## Determination of the biaxial strain in the (001) plane at which NiO (rock salt) attains a target volume per atom

It was to be determined at which biaxial strain in the (001) plane the volume per atom of NiO (rock salt) comes to 8.823 Å³ within 0.010 Å³. Calculations were performed with VASP at the rev-vdW-DF2 level. Only the settings -1.5, -0.75, 0, +0.75 and +1.5 % can be used for the runs.

A first calculation was made at +1.5 %, yielding 9.091 Å³. So far the result is too high. It is known that stretching a crystal usually gives it more volume. Accordingly, +0.75 % is chosen as the next setting, and 9.022 Å³ is obtained. The last two results, joined by a straight line, place the target at about −1.41 %. At −1.5 %, the nearest setting available, 8.824 Å³ was obtained. This lies within the tolerance, and the search is ended.